The aim is to find the pressure at which TiSi4C5 (R3m) has a lattice parameter a of 3.1408 Å, within 0.0010 Å. Method: GFN1-xTB in tblite. The search is limited to 0, 2, 4 and 6 GPa, as runs at other settings are not possible.

The first run, at 0 GPa, gives 3.1608 Å. The value so far is too high. Since pressure usually shortens the lattice parameters, the next setting is 2 GPa. It gives 3.1509 Å.

A linear estimate from the last two runs puts the target near 4.0 GPa. The closest setting, 4 GPa, gives 3.1414 Å. This is within the tolerance of the target, so the search ends.